### The biaxial strain in the (0001) plane required for a chosen bulk modulus in Si3Sn (P3m1)

The problem is to find the biaxial strain in the (0001) plane at which the bulk modulus of Si3Sn (P3m1) reaches 81 GPa, within 1 GPa. Calculations with PBEsol in Quantum ESPRESSO 7.5 are used to answer it. Only the settings -2.4, -1.6, -0.8 and 0 % may be used for runs. Intermediate values are not accessible.

At -2.4 %, the initial run gives 86 GPa.

The first run was made at the extreme setting, and the value obtained is too high. Only settings on one side remain, so -1.6 % is taken next. It gives 82 GPa.

This value is close enough to 81 GPa, and the search is complete after two runs.